## Dependence of the mean nearest-neighbour distance of LiFePd2O4 (C2/m) on biaxial strain in the (010) plane

This entry determines the biaxial strain in the (010) plane at which the mean nearest-neighbour distance of LiFePd2O4 (C2/m) reaches 1.9092 Å, within 0.0010 Å, using PBEsol calculations in SIESTA 5.4.2. Runs exist for 0, +1, +2 and +3 % only.

At 0 %, the starting point, the result is 1.8806 Å. At this point the value is too low. From physics, stretching a crystal usually moves its atoms apart, so +1 % comes next, with a result of 1.8898 Å.

On a straight line through the previous two results the target falls at about +3.1 %. Running at +3 %, the nearest setting, gives 1.9091 Å. Here the result is close enough to 1.9092 Å to fall within the tolerance, which ends the search.